# Which of the crystals of space group P312 reaches a given lattice parameter a

This section searches 10 crystals of space group P312 for a lattice parameter a of 6.133 Å within 0.060 Å. Each candidate is calculated in turn with LDA in the unnamed code. For all candidates, the mean atomic mass is known in advance, as the following table shows.

| candidate | mean atomic mass (u) |
|---|---|
| SrNbBiS6 | 64.65 |
| SrNbSbS6 | 54.96 |
| BaBiAsO6 | 57.47 |
| CaBiAsO6 | 46.66 |
| TaAl10W | 52.88 |
| SrBiAsO6 | 51.95 |
| CrAl10W | 42.14 |
| Al10WMo | 45.80 |
| SrNbAsS6 | 49.76 |
| NbAl10W | 45.55 |

Among crystals of space group P312, a higher mean atomic mass mostly goes with a larger lattice parameter a, according to earlier results. The search uses this to pick the next candidate.

We begin with Al10WMo, which gives 4.841 Å. This is too low, so we turn to a crystal with a higher mean atomic mass: BaBiAsO6, with 57.47 u, which gives 5.240 Å. We continue with SrNbBiS6, whose mean atomic mass is higher at 64.65 u, because the last result is too low. This yields 6.888 Å. After three runs, the search ends without a match. The results so far and the rule that guides the search place the wanted crystal at a mean atomic mass between 57.47 u and 64.65 u, yet none of the untried candidates falls in this range. The closest result is that of SrNbBiS6, at 6.888 Å.